For Ag3Pt (Cu3Au type), we search for the biaxial strain in the (001) plane that gives a mean nearest-neighbour distance of 2.819 Å, with a tolerance of 0.001 Å. The calculations use PBEsol in GPAW. Calculations are limited to this set: 0, +0.75, +1.5 and +2.25 %.

The first run, at +0.75 %, gives 2.829 Å. That is too high. One run does not tell us which way to go, so we make a second run at 0 %, which gives 2.835 Å. A straight line through the last two runs reaches the target at about +2.00 %. The nearest setting available is +2.25 %, which gives 2.819 Å. This is within the tolerance of the target, so the search stops here.